### Screening crystals that contain molybdenum by their maximum zone-centre phonon frequency without LO shift

We wish to identify which of 14 crystals that contain molybdenum comes within 30.0 cm⁻¹ of a maximum zone-centre phonon frequency without LO shift of 217.0 cm⁻¹. Each candidate is calculated separately in GPAW 26.7.0 with PBEsol.

Earlier calculations have already given the volume per atom of every candidate. These values are collected in the following table.

\begin{tabular}{lr}
\hline
candidate & volume per atom (Å³) \\
\hline
NbWMo2 (Heusler) & 15.8 \\
HfMoCO (P3m1) & 11.2 \\
MoB4 (Immm) & 8.4 \\
WMoO6 (P4mm) & 13.9 \\
MoP (I4\_1md) & 14.2 \\
HfTaMo2 (P4/mmm) & 17.0 \\
HfNb2MoC4 (C2/m) & 11.0 \\
CoMoSi (half-Heusler) & 13.8 \\
MoSi3C4 (P3m1) & 11.0 \\
BaMoO3 (cubic perovskite) & 12.9 \\
WMoSi4 (P2) & 13.3 \\
SrMoO3 (cubic perovskite) & 12.3 \\
ZrTiIrMo (F-43m) & 16.1 \\
MoSi2 (I4/mmm) & 13.3 \\
\hline
\end{tabular}

It helps to know a trend seen in earlier results for crystals that contain molybdenum: a larger volume per atom usually comes with a lower maximum zone-centre phonon frequency without LO shift. We rely on this trend when picking candidates. We begin with HfMoCO. Its maximum zone-centre phonon frequency without LO shift comes out as 687.4 cm⁻¹. Because this is too high, the next run is for NbWMo2, a crystal with a larger volume per atom (15.8 Å³). It yields 250.5 cm⁻¹. A linear estimate from the last two results suggests a volume per atom of roughly 16.2 Å³. Among those left, ZrTiIrMo is the nearest, at 16.1 Å³. Its result is 250.7 cm⁻¹. The result for ZrTiIrMo has moved away from the target, contrary to the rule of thumb. This shows that the volume per atom is not the only factor that matters. We are above the target, so we look for a larger volume per atom. The choice falls on HfTaMo2, with 17.0 Å³, which gives 210.8 cm⁻¹. Since the value lies within the tolerance, this is the crystal we set out to find. In total the search required four runs.